Calculations with PET-MAD-S 1.6+D3(BJ) in UPET are used to search 8 aluminium-doped crystals for a substitution energy of -0.15 eV, within 0.01 eV. One candidate is calculated at a time. Earlier calculations provide the change in volume per atom for each candidate. These values are given in the following table.

\begin{tabular}{lrrr}
\hline
candidate & crystal structure & defect & change in volume (\%) \\
\hline
CdSnSb2 & I-42d & Al-doped, +0.75\% biaxial strain in the (001) plane, cell of 32 atoms & -0.3 \\
HfSn3SeS7 & Pm & Al-doped, cell of 24 atoms & -2.4 \\
GaIn3Te2Se2 & P3m1 & Al-doped, cell of 32 atoms & -1.0 \\
C & diamond & Al-doped, cell of 54 atoms & 3.5 \\
ZnCd3Te2Se2 & P3m1 & Al-doped, cell of 32 atoms & -1.1 \\
Zn5HgSe3S3 & P3m1 & Al-doped, cell of 36 atoms & 0.1 \\
ZnHg2Te3 & C2 & Al-doped, cell of 24 atoms & -1.8 \\
In4TeSe2S & P3m1 & Al-doped, cell of 32 atoms & -1.1 \\
\hline
\end{tabular}

Earlier results for aluminium-doped crystals show that those with a larger change in volume per atom mostly have a higher substitution energy. This guides the choice of the next candidate.

For Al-doped HfSn3SeS7, the first candidate, the calculated substitution energy is -0.73 eV. Since the result falls short of the target, the next candidate should have a larger change in volume per atom. This is Al-doped ZnHg2Te3 (-1.8 %), which gives -0.15 eV. This crystal meets the target of -0.15 eV within the tolerance and is the one sought.